Finding the biaxial strain in the (001) plane at which TbRhSi3 (I4mm) reaches a given volume per atom

In this exercise we look for the biaxial strain in the (001) plane at which TbRhSi3 (I4mm) has a volume per atom of 17.43 Å³, within 0.03 Å³. The calculations are done with PBE in VASP. We are restricted to the settings -1.5, -0.75, 0, +0.75 and +1.5 %, and no other runs can be performed.

Starting at 0 %, we find 17.13 Å³.

At this stage the value is too low. It is known that stretching a crystal usually gives it more volume, and so the setting +1.5 % should bring the value closer to the target. The run gives 17.43 Å³.

This is within the tolerance of the target, so the search ends here.